The goal is a lattice parameter c of 5.6632 Å for TaNb3O8 (C222), within 0.0050 Å. The setting varied is the pressure. Calculations use PET-OMAD-S in UPET. Runs are possible only at the following settings: 0, 4, 8 and 16 GPa.

Run one uses 8 GPa. It yields 5.6385 Å. The value so far is too low. Since pressure usually shortens the lattice parameters, the next setting is taken from the side this points to. That setting is 4 GPa. It gives 5.6659 Å.

This meets the tolerance. The workflow ends the search. From the runs, the setting for exactly 5.6632 Å is estimated at about 4.39 GPa by interpolation.